This entry documents a search for the biaxial strain in the (001) plane at which FeCoNi4Pt2 (Pmmm) attains a density of 13.203 g/cm³ (tolerance 0.010 g/cm³), using EAM in LAMMPS 22 Jul 2025. Results exist for the settings -1.6, -0.8, 0, +0.8 and +1.6 % only. Intermediate settings were not computed.

The search begins at 0 %, where the result is 13.261 g/cm³. As stretching a crystal usually lowers its density, and the value obtained so far was too high, the search continued with +0.8 %. The result was 13.210 g/cm³. As the result falls within the tolerance, the search is complete.